A target lattice parameter a among crystals of space group Pmmm that contain copper

The search here runs through 11 crystals of space group Pmmm that contain copper, looking for a lattice parameter a of 2.809 Å within 0.050 Å. Each candidate is calculated in turn with EAM, using LAMMPS. Known values of mean atomic mass for all candidates are collected below.

```
candidate    mean atomic mass (u)
Fe2Ni2CuPt3                 109.7
NiCu3                        62.3
Cu3Pd                        74.3
Al2Cu                        39.2
FeCuPt2                     127.4
CoNi2Cu3                     61.2
CoNiCuPt                     94.1
CoNiCu2                      61.2
NiCu7Ag2Pt2                  92.5
CoCu2Pt                      95.3
CoCu3                        62.4
```

A useful pattern holds for crystals of space group Pmmm that contain copper in earlier results: a higher mean atomic mass mostly comes with a larger lattice parameter a.

A calculation for CoNiCu2 opens the search and yields 2.516 Å. To bring the value up, a crystal with a higher mean atomic mass is chosen: Cu3Pd, at 74.3 u. It gives 2.653 Å. A straight line through the last two results puts the target at a mean atomic mass of about 89.2 u. Of the candidates left, NiCu7Ag2Pt2 comes nearest (92.5 u), and it gives 3.620 Å. After three runs, the search ends without a match. Judging by the results so far and the rule that steered the search, the crystal being sought should have a mean atomic mass between 74.3 u and 92.5 u, yet none of the untried candidates falls in that range. The nearest result came from Cu3Pd, at 2.653 Å.